Calculations with PET-OMAD-S in UPET 0.3.1 are used to find at which pressure the linear thermal expansion coefficient at 300 K of CdF2 (fluorite) equals 16.5 ×10⁻⁶/K, within 0.3 ×10⁻⁶/K. Calculations are available only at 0, 2.5, 5 and 10 GPa.

The search begins at 5 GPa, which gives 15.8 ×10⁻⁶/K. This is below the target. One run does not show which way to go, so a second run is made at 10 GPa. It gives 10.9 ×10⁻⁶/K. Going the other way, the next run is at 0 GPa, which gives 18.9 ×10⁻⁶/K. On a straight line through the last two runs, the target falls at roughly 3.0 GPa. The next run is therefore at 2.5 GPa, which gives 17.5 ×10⁻⁶/K. Since 2.5 GPa and 5 GPa are neighbouring settings whose results bracket the target of 16.5 ×10⁻⁶/K, and neither is within the tolerance, no setting fits. The best available is 5 GPa, giving 15.8 ×10⁻⁶/K. Joining the two results by a straight line suggests about 4.0 GPa.